### Finding the right maximum zone-centre phonon frequency without LO shift among crystals of space group I-4m2

Which of 12 crystals of space group I-4m2 had a maximum zone-centre phonon frequency without LO shift of 226 cm⁻¹, within 20 cm⁻¹? The maximum zone-centre phonon frequency without LO shift was calculated for one candidate at a time with PBEsol in the unnamed code.

The volume per atom of the candidates had been calculated before, and the values appear in the table below.

```
candidate    volume per atom (Å³)
Al2CuAsSe2                 21.797
Mg2Zn2CdSe5                24.950
SiGe                       16.618
Mg2Zn2CdS5                 21.565
ZrPtRuSi2                  15.361
Ga3In2Sb5                  30.913
Sc2SeS2                    23.519
CsRbOs4O12                 14.360
Ge4Sn                      25.119
Mg2Zn2CdTe5                31.266
TiTa2NbC4                  10.721
Sc2GeTe4                   27.921
```

Among crystals of space group I-4m2, a larger volume per atom had mostly gone together with a lower maximum zone-centre phonon frequency without LO shift in earlier results. The search made use of this.

The first candidate was Sc2SeS2, with a maximum zone-centre phonon frequency without LO shift of 377 cm⁻¹. Since the value was above the target, Sc2GeTe4 was tried next, with a larger volume per atom of 27.921 Å³. The result was 218 cm⁻¹. With that result, the search had found its crystal after two runs.